To establish the pressure that gives SrF2 (fluorite) a maximum zone-centre phonon frequency without LO shift of 336.85 cm⁻¹, within 3.00 cm⁻¹, a series of PBE calculations is run in SIESTA. Calculations are available only at 0, 3, 6 and 12 GPa.

The first run, at 3 GPa, gives 295.64 cm⁻¹.

The value lies below the target, but with only one point the direction in which to proceed is undetermined. A run at 0 GPa gives 273.80 cm⁻¹.

A linear estimate from the last two runs places the target at about 8.7 GPa. The run is made at 6 GPa, the nearest available setting, and gives 314.88 cm⁻¹.

A straight line through the two most recent results suggests the target near 9.2 GPa. The closest available setting is at 12 GPa, and there the value is 336.71 cm⁻¹.

The value is thus close enough to the target of 336.85 cm⁻¹, and the search concludes.